Sequential PBEsol calculations in VASP are used to identify, among 10 films that contain molybdenum, a crystal with a density of states near the Fermi level of 1.17 states/eV per atom within 0.03 states/eV per atom. The mean nearest-neighbour distance of the candidates, known from previous calculations, is listed below.

```json
[
  {"candidate": "W2Mo3Si10(100)", "crystal structure": "–", "film": "8 Å, W at the surface", "mean nearest-neighbour distance (Å)": 2.55},
  {"candidate": "W2MoN3(11-20)", "crystal structure": "P-6m2", "film": "5.7 Å", "mean nearest-neighbour distance (Å)": 2.08},
  {"candidate": "MoO2(001)", "crystal structure": "P4_2/mnm", "film": "4.7 Å", "mean nearest-neighbour distance (Å)": 1.87},
  {"candidate": "TaMoC2(11-20)", "crystal structure": "P-6m2", "film": "4.4 Å", "mean nearest-neighbour distance (Å)": 2.08},
  {"candidate": "WMo3(110)", "crystal structure": "P4/mmm", "film": "6.7 Å", "mean nearest-neighbour distance (Å)": 2.65},
  {"candidate": "WMo3N2(100)", "crystal structure": "Imm2", "film": "6.3 Å", "mean nearest-neighbour distance (Å)": 2.06},
  {"candidate": "WMo(100)", "crystal structure": "Cmmm", "film": "7.9 Å", "mean nearest-neighbour distance (Å)": 2.64},
  {"candidate": "Ta2Nb2Mo2C3(001)", "crystal structure": "C2/m", "film": "20.9 Å", "mean nearest-neighbour distance (Å)": 2.13},
  {"candidate": "Ta2Mo(110)", "crystal structure": "–", "film": "14 Å, Mo at the surface", "mean nearest-neighbour distance (Å)": 2.69},
  {"candidate": "MoSi2(100)", "crystal structure": "I4/mmm", "film": "4.8 Å", "mean nearest-neighbour distance (Å)": 2.54}
]
```

The selection is guided by earlier results for films that contain molybdenum: in these, mean nearest-neighbour distance and density of states near the Fermi level mostly increase together. The first candidate, WMo3N2(100), gives a density of states near the Fermi level of 0.66 states/eV per atom. The result is too low. Next is a crystal with a larger mean nearest-neighbour distance: MoSi2(100), with 2.54 Å. It gives 0.85 states/eV per atom. The last value lies below the target. Moving to a larger mean nearest-neighbour distance, Ta2Mo(110) (2.69 Å) is calculated, and 1.17 states/eV per atom is obtained. This is the crystal that was sought, and the search ends.